The target is a mean nearest-neighbour distance of 2.5542 Å ± 0.0070 Å for GaIn4Sb5 (Imm2). The share of Sb replaced by As is varied, and each setting is evaluated with PBEsol+D3(BJ) in SIESTA. No settings other than 0, 40, 60, 80 and 100 % are accessible in the calculations.

The first setting tested was 60 %, giving 2.5955 Å. The value exceeds the target, and with a single point the direction of change is unknown. A second calculation at 0 % gave 2.7383 Å. A straight line through the last two runs reaches the target at about 77 %. The nearest available setting, 80 %, gave 2.5739 Å. Since the target was approached but not reached, the setting was taken further to 100 %, where 2.5561 Å was obtained. The target of 2.5542 Å is thereby met within the tolerance, and the search was stopped.

All runs described above are listed in the following table in the order in which they were carried out.

```
share replaced (%)  mean nearest-neighbour distance (Å)
60                                               2.5955
0                                                2.7383
80                                               2.5739
100                                              2.5561
```